**Search over strain along [100] under uniaxial stress for a given volume per atom of Zn3HgSe2S2 (Cm)**

For Zn3HgSe2S2 (Cm), the volume per atom depends on the strain along [100] under uniaxial stress. Runs with MACE-MPA-0 in MACE find the strain along [100] under uniaxial stress that gives 23.580 Å³, within 0.010 Å³. The available settings are -1.5, -0.75, 0, +0.75 and +1.5 %. No other setting can be run.

First run at +1.5 %. Result: 23.656 Å³. The value so far is too high. Since stretching a crystal usually gives it more volume, the next setting is +0.75 %. It gives 23.581 Å³. The result is close enough to the target. No further run is needed.